## Finding a target effective hole mass among crystals of three elements

The task was to find a crystal with an effective hole mass of 0.417 mₑ, within 0.030 mₑ, among 8 crystals of three elements. Calculations used PBEsol in VASP, one crystal after another. Earlier calculations gave the band gap of each candidate. The table lists them.

```
candidate  structure  band gap (eV)
Mg5Cd3S8        Cmm2           2.23
Zn4TeSe3         R3m           0.46
ZnSiN2          R-3m           2.23
MnSO4           Cmcm           1.22
B4P3N         P6_3mc           0.64
RbInTe2       I4/mcm           1.02
Zn3Te2S         P3m1           0.37
HfTiS4      I4_1/amd           1.10
```

We relied on a trend seen in crystals of three elements. Where the band gap was larger, the effective hole mass was mostly larger too. The next candidate was picked on that basis. We started with MnSO4. It gave 1.228 mₑ. Above the target. A crystal with a smaller band gap was needed. We took Zn3Te2S (0.37 eV), which gave 0.185 mₑ. From the last two results, a straight line pointed to a band gap near 0.56 eV. We took B4P3N, whose band gap was 0.64 eV. It gave 0.330 mₑ. A straight line through the last two results put the target at a band gap of about 0.80 eV. Of the crystals left, RbInTe2 came nearest, with 1.02 eV. It gave 0.677 mₑ. The search ended without a match. The results so far and the search rule put the wanted band gap between 0.64 eV and 1.02 eV. No untried candidate lay in that range. The closest result was that of B4P3N, at 0.330 mₑ.